The target is a mean nearest-neighbour distance of 2.464 Å for Zn3HgSe2S2 (Cm), with a tolerance of 0.003 Å. The setting varied is the share of Zn replaced by Mg. Each run uses PBE in SIESTA. Calculations are available only at 0, 33.3, 50, 83.3 and 100 %.

The first run is at 83.3 %. It gives 2.507 Å. The result is too high. A single run cannot show the direction. The next run is at 33.3 %, and it gives 2.458 Å. Between 33.3 % and 83.3 % the value passes the target. The next run is placed at 50 %. It gives 2.466 Å. This value is close enough to the target. The search is complete.